### Worked example: the share of Li replaced by Na at which LiCuO (I4/mmm) reaches a given volume per atom

Here the share of Li replaced by Na is varied until the volume per atom of LiCuO (I4/mmm) lies within 0.20 Å³ of 12.67 Å³. Every run uses PBEsol and the unnamed program. Only the settings 0, 25, 50, 75 and 100 % can be computed. Intermediate values are not available.

The opening run is made at 75 %, and it returns 14.12 Å³. We are above the target, but with only one point we cannot say which way to move. A run at 50 % gives 13.29 Å³. The straight line through the last pair of points crosses the target at about 31 %, so the next run is at 25 %, the nearest setting. It yields 12.32 Å³. The search therefore ends without a setting that satisfies the tolerance. Settings 25 % and 50 % are neighbours and their results bracket 12.67 Å³, yet both miss it by too much. The best we can offer is 25 %, with 12.32 Å³, and a linear estimate puts the target at about 34 %.